For Sn5Te4S (I4/mmm), we search for the biaxial strain in the (001) plane that gives a density of 5.85 g/cm³ within 0.01 g/cm³, calculating each setting with PBE in CP2K. Keep in mind that calculations are available only at -0.5, 0, +0.5 and +1 %, so the answer has to be one of these settings.

The first run, at 0 %, gives 5.90 g/cm³.

So far the result is too high. Recall that stretching a crystal usually lowers its density. Following that, we try +0.5 % next and obtain 5.85 g/cm³. The result lies within the tolerance, and we are done.